At which biaxial strain in the (0001) plane does the mean nearest-neighbour distance of AlGaO3 (R-3) reach 1.891 Å, within 0.002 Å? I answer this with PBE calculations in VASP 6.6.1. Only the following settings can be used for a run: -1.5, -0.75, 0, +0.75 and +1.5 %.

Starting at −1.5 %, I get 1.882 Å. The value so far is too low. Since stretching a crystal usually moves its atoms apart, I moved to −0.75 %, which gave 1.891 Å. This result is close enough to the target of 1.891 Å, and I end the search after two runs.